Which of 12 crystals that contain boron has a mean nearest-neighbour distance of 2.1669 Å, within 0.0200 Å? Calculations with PBEsol in the unnamed plane-wave code, one candidate at a time, can find out.

For every candidate, the mean atomic mass is known in advance, as follows.

```
candidate          mean atomic mass (u)
Cr3B2 (P4/mbm)                    35.52
BaGaBO3F2 (P-62c)                 37.98
Ti3AlB (Pm-3m)                    36.28
InB2N3 (Cmc2_1)                   29.74
TiMo2B6 (R-3m)                    33.85
FeCo2NiB2 (Cm)                    42.34
Al3BAs2P2 (Fmm2)                  37.94
AlBPN (Pmm2)                      20.69
AlMo2B2 (Cmmm)                    48.10
B3Sb2As (P3m1)                    58.48
YB6 (Pm-3m)                       21.97
AlInBSb3 (Imm2)                   86.32
```

Guided by earlier results for crystals that contain boron, the search relies on the finding that those with a higher mean atomic mass mostly show a larger mean nearest-neighbour distance.

The first candidate is YB6, and its mean nearest-neighbour distance comes out as 1.8165 Å. Since the value is below the target, AlMo2B2 follows, its mean atomic mass of 48.10 u being higher. It returns 2.1233 Å. By a linear estimate from the last two results, the target lies near a mean atomic mass of 51.81 u. The closest remaining candidate is B3Sb2As, at 58.48 u, which yields 2.1653 Å. This crystal fits, and the search ends here.